The question for this part of the work was which of 15 crystals of space group P3m1 reaches a maximum zone-centre phonon frequency without LO shift of 175.84 cm⁻¹, within 20.00 cm⁻¹. We answered it with PBEsol calculations in VASP, one candidate after another. The following table lists the candidates together with their mean atomic mass, known in advance.

| candidate | mean atomic mass (u) |
|---|---|
| Mg3Te2S | 60.0 |
| Zn3HgTe2Se2 | 101.2 |
| ScInO3 | 41.6 |
| Ca2AsCl | 47.6 |
| Ga2InAs3 | 79.8 |
| Al2NiCu | 44.1 |
| Al5GaAs3P3 | 43.5 |
| MgBeCdS3 | 40.3 |
| AlIn2As3 | 80.2 |
| CuSbS2 | 62.4 |
| Cd3Te2Se | 111.9 |
| GaInBP3 | 48.0 |
| Ga3In3AsP5 | 65.3 |
| GaBAsP | 46.6 |
| BaSnCO | 71.0 |

Within crystals of space group P3m1, earlier results show the mean atomic mass and the maximum zone-centre phonon frequency without LO shift moving in opposite directions for the most part, with a higher mean atomic mass mostly meaning a lower maximum zone-centre phonon frequency without LO shift, and this informed the order of the search. The search opened with Ga2InAs3, which gave 254.04 cm⁻¹. With the value above the target, we moved to Zn3HgTe2Se2, whose mean atomic mass of 101.2 u is higher, and found 219.77 cm⁻¹. Since the value lay above the target, the next candidate was Cd3Te2Se, which has a higher mean atomic mass of 111.9 u, and its calculation returned 180.73 cm⁻¹. With this result the sought crystal had been found, and no further candidates were examined.